Candidates are 13 crystals of four elements. Want elastic constant C33 at 267.32 GPa, within 9.00 GPa. MACE-MPA-0+D3(BJ) in MACE, one at a time. The table lists the formation energy for each candidate. These values come from earlier calculations.

```
candidate   structure  formation energy (eV/atom)
AlGaBi2O6         R-3                      -2.024
Ba2TaGaN4        P4mm                      -0.940
CsRbPb2Br6     P4/mmm                      -1.520
LuYAl2O6        P-3m1                      -3.510
Ba2YTaO6       P4/mmm                      -3.333
TiSnPb2O6        P4mm                      -2.071
Ga2InBiO6          R3                      -1.813
Sr6SnPbO2      P4/mmm                      -1.638
Be2SiGeP4         I-4                      -0.329
Sc2Zn2CdO6        R3m                      -2.410
Ce2AlGaO6         R-3                      -3.110
CdPbSeS           R3m                      -0.589
LaTaSi2O8       I-4m2                      -3.080
```

We pick using a trend seen before in crystals of four elements. Those with a higher formation energy mostly have a lower elastic constant C33. The trend is not assumed beyond crystals of four elements. First candidate: Be2SiGeP4. Elastic constant C33: 141.92 GPa. Too low a result points to a lower formation energy, and CsRbPb2Br6, at -1.520 eV/atom, is calculated next, yielding 48.69 GPa. Wrong direction with CsRbPb2Br6, despite its formation energy. Keep searching. Under target, so lower formation energy next. Candidate LuYAl2O6, formation energy -3.510 eV/atom. Result: 285.83 GPa. From the last two results, a straight line points to a formation energy of about -3.355 eV/atom. Ran Ba2YTaO6 (-3.333 eV/atom): 262.78 GPa. Ba2YTaO6 meets the target with 262.78 GPa. Done after four runs.